**Screening crystals of two elements for a desired effective electron mass**

Which of 13 crystals of two elements has an effective electron mass of 0.75 mₑ, within a tolerance of 0.03 mₑ? To answer this, the effective electron mass of individual candidates is calculated in turn with r2SCAN+D3(BJ) in the unnamed code.

Values of the band gap, obtained in earlier calculations, are available for all candidates and are given below.

```
candidate    structure  band gap (eV)
In2O3             R-3c           1.85
SiS2              Ibam           3.13
WS2                R3m           1.15
CO2               Pnma           7.34
BiBr              C2/m           0.87
CdSe       zinc blende           1.08
ZnP2            Pna2_1           1.64
TiO2            P6_222           3.93
SiS2         CdI2 type           1.73
TeSe11              C2           0.97
AuBr          P4_2/ncm           1.87
BeCl2             Ibam           7.06
SiSe2        CdI2 type           0.73
```

Earlier results for crystals of two elements show that those with a larger band gap mostly also have a larger effective electron mass. This tendency guides the choice of candidates here. As the first candidate, CdSe is calculated, yielding an effective electron mass of 0.10 mₑ. The result is below the target, which points to a crystal with a larger band gap. For BeCl2, with a band gap of 7.06 eV, the value obtained is 0.62 mₑ. This value is too low, so a crystal with a larger band gap is considered next: CO2, whose band gap is 7.34 eV. It gives 0.75 mₑ. As this value is within the tolerance of the target, the search is concluded, and this crystal is the one sought.